Searching crystals of the CdI2 type for a wanted product of resistivity and mean free path

Question: which of these 8 crystals of the CdI2 type reaches a product of resistivity and mean free path of 15.52 ×10⁻¹⁶ Ω m², within 0.40 ×10⁻¹⁶ Ω m²? We answer it with PBEsol in SIESTA, one candidate per run. The table below shows the volume per atom for each candidate. These values come from earlier calculations.

| candidate | volume per atom (Å³) |
|---|---|
| Li2F | 11.9 |
| Ta2C | 13.6 |
| Na2F | 19.5 |
| PdTe2 | 24.4 |
| PtTe2 | 24.7 |
| Ag2F | 14.5 |
| AsTe2 | 27.8 |
| NiTe2 | 22.4 |

This rule holds for crystals of the CdI2 type in earlier results: if the volume per atom is larger, the product of resistivity and mean free path is mostly smaller. It guides the search.

The first candidate is Na2F. The calculation gives 28.45 ×10⁻¹⁶ Ω m². The value is above the target. So the next crystal should have a larger volume per atom. AsTe2 has 27.8 Å³, and it gives 7.29 ×10⁻¹⁶ Ω m². A straight line through the last two results puts the target at a volume per atom of about 24.6 Å³. Of the crystals left, PtTe2 comes nearest, with 24.7 Å³. It gives 15.56 ×10⁻¹⁶ Ω m². This is the crystal we were looking for.